## Matching a required elastic constant C11 within crystals of space group R3m that contain nitrogen

We calculate the elastic constant C11 of 10 crystals of space group R3m that contain nitrogen one by one with PET-OMat-S in UPET 0.3.1 until one lands within 10.0 GPa of 149.0 GPa. Earlier calculations supply the volume per atom for every candidate. The table collects these values.

```
candidate,volume per atom (Å³)
HfCrCN,10.6
ZrCrCN,10.8
Sc2Ga2InN5,11.1
TiCrCN,9.4
AlB3As2N2,11.2
TiMoHN,9.3
Al2In5Sb2N5,18.8
NaTiBrN,16.6
ZrHf4CN4,11.9
ZrHf2N2,14.2
```

Earlier results show a trend within crystals of space group R3m that contain nitrogen. A larger volume per atom mostly comes with a lower elastic constant C11, which points to the next candidate. The first candidate is ZrHf4CN4, with an elastic constant C11 of 428.6 GPa. That is too high, so the next candidate has a larger volume per atom: Al2In5Sb2N5, at 18.8 Å³. It gives 107.7 GPa. Below target. Next comes NaTiBrN, with a smaller volume per atom (16.6 Å³), and the result is 148.5 GPa. That value meets the target, which identifies this crystal and ends the search.